Among 10 crystals of space group I-42m, I looked for one with a minimum direct gap of 5.82 eV, within 0.10 eV. I calculated the minimum direct gap with HSE06 in VASP, one candidate at a time. The geometries were relaxed with r2SCAN in a separate step before I ran these calculations. The table below gives the known mean atomic mass of every candidate.

| candidate | mean atomic mass (u) |
|---|---|
| SrCaTi2O6 | 31.94 |
| Mg2GaCuSe4 | 62.22 |
| Li3VO4 | 16.97 |
| MgAg2GeSe4 | 78.57 |
| MgIn2Se4 | 81.40 |
| In2CdGeP4 | 67.32 |
| BeAl2SiP4 | 26.87 |
| Mg2AlAgTe4 | 86.73 |
| Na3AsS4 | 34.02 |
| Cu2HgSnTe4 | 119.60 |

The choice of candidates follows earlier results for crystals of space group I-42m: there, those whose mean atomic mass is higher mostly have a minimum direct gap that is smaller.

I calculated Cu2HgSnTe4 first. The result was 0.36 eV.

That is too low, so I moved to a crystal with a lower mean atomic mass: BeAl2SiP4, at 26.87 u. It gave 2.03 eV.

The value lies below the target, so I went on to Li3VO4, whose mean atomic mass is lower (16.97 u). It gave 5.76 eV.

Since this result is within the tolerance, I stopped here. This is the crystal the search was for.